# Searching crystals that contain carbon for a given density

Question: which of 13 crystals that contain carbon has a density of 4.730 g/cm³, within 0.300 g/cm³? Density was calculated one candidate at a time with PET-OMAD-S in UPET 0.3.1. For guidance, the known mean atomic mass of every candidate is listed below.

```
candidate   structure  mean atomic mass (u)
TiC         rock salt                  29.9
Sn3C               Pm                  92.0
TiVCN          P4/mmm                  31.2
Si6GeC7           R3m                  23.2
TiTaNbCN2          Pm                  60.3
ZnSnSeC    I2_12_12_1                  68.8
HfTa2C3        I4/mmm                  96.1
Nb4CS2N         P-3m1                  57.7
TiTa3C4         Pm-3m                  79.8
TiNb3C4         Pm-3m                  46.8
Nb3Mo3C4         P4mm                  61.5
MgSnC2N4         C2/m                  27.9
Ga2CS            P3m1                  45.9
```

Earlier results for crystals that contain carbon show that those with a higher mean atomic mass mostly have a higher density. That guides the choice here. ZnSnSeC first: 5.966 g/cm³. Too high, so next a crystal with a lower mean atomic mass: TiTaNbCN2 (60.3 u), which gives 9.017 g/cm³. For TiTaNbCN2 the value moved away from the target. The tendency with mean atomic mass does not hold here. Since the value is too high, a lower mean atomic mass is needed. TiC, with 29.9 u, gives 5.026 g/cm³. That is close enough to 4.730 g/cm³ to be within the tolerance, so this crystal is the one sought.